Identification of a crystal with a given ionisation energy among films that contain aluminium

The search concerned 15 films that contain aluminium. An ionisation energy of 5.887 eV, with a tolerance of 0.050 eV, was to be found, and the candidates were calculated one at a time at the r2SCAN level with GPAW. The crystal structures had been relaxed beforehand with PBEsol. The band gap of each candidate is known from earlier calculations and is listed below.

\begin{tabular}{lrrr}
\hline
candidate & crystal structure & film & band gap (eV) \\
\hline
Al2GaAs2P(11-20) & P3m1 & 7.9 Å & 1.44 \\
Al2GaP3(010) & Imm2 & 11.6 Å & 1.55 \\
AlGaCu2O4(10-10) & P-3m1 & 7.6 Å & 1.16 \\
Al2Ga3AsP4(010) & Cm & 7.8 Å & 1.52 \\
Al2CO(11-20) & R3m & 9.7 Å & 0.48 \\
AlGa2P3(100) & I-4m2 & 5.8 Å & 0.68 \\
GaAlN2(11-20) & P3m1 & 7.9 Å & 2.66 \\
Al2GaInP4(010) & Cm & 9.8 Å & 1.33 \\
Al2Ga4Sb3As3(11-20) & – & 8 Å, Sb at the surface & 0.74 \\
AlGaS3(100) & C2/m & 7.6 Å & 1.17 \\
Al2TeC(11-20) & R3m & 7.2 Å & 1.10 \\
Al2AsP(11-20) & R3m & 5.9 Å & 0.54 \\
AlGa2As2P(010) & Imm2 & 17.8 Å & 1.19 \\
Al5As4P(100) & Imm2 & 6.0 Å & 0.51 \\
AlGa2AsP2(11-20) & P3m1 & 3.9 Å & 2.18 \\
\hline
\end{tabular}

The selection is guided by earlier results for films that contain aluminium, in which a larger band gap mostly went with a higher ionisation energy.

1. The search was started with Al2TeC(11-20). Its ionisation energy was found to be 4.803 eV.
2. Since the last result was too low, a candidate with a larger band gap was taken. For AlGa2AsP2(11-20) (2.18 eV), 5.869 eV was obtained.

This crystal is therefore the one that was sought, and the search is ended.